**Search over biaxial strain in the (001) plane for a target density of Au2Pb (cubic Laves)**

This search looked for the biaxial strain in the (001) plane that brought the density of Au2Pb (cubic Laves) to 15.235 g/cm³, within 0.020 g/cm³, using r2SCAN calculations in VASP. No runs were possible at settings other than -2, -1, 0, +1 and +2 %.

A first run was made at 0 %, giving 15.336 g/cm³. The value so far was too high. Since stretching a crystal usually lowers its density, the next run used +1 %, which gave 15.225 g/cm³. The run at +1 % gave 15.225 g/cm³, close enough to 15.235 g/cm³, so no further runs were made. The search took two runs. By interpolation between the runs, the value would be exactly 15.235 g/cm³ at about +0.91 %.